**Locating the biaxial strain in the (001) plane that gives Al3GaBi4 (P-43m) a chosen mean nearest-neighbour distance**

For Al3GaBi4 (P-43m), the question is which biaxial strain in the (001) plane gives a mean nearest-neighbour distance of 2.750 Å, to within 0.001 Å. It is answered with PBEsol calculations in GPAW. The available settings are limited to -1, -0.5, 0, +0.5 and +1 %.

The first run, at 0 %, gives 2.746 Å. +0.5 % is chosen next because the value is too low and stretching a crystal usually moves its atoms apart. It gives 2.750 Å. That meets the target of 2.750 Å within the tolerance, and the search stops after two runs.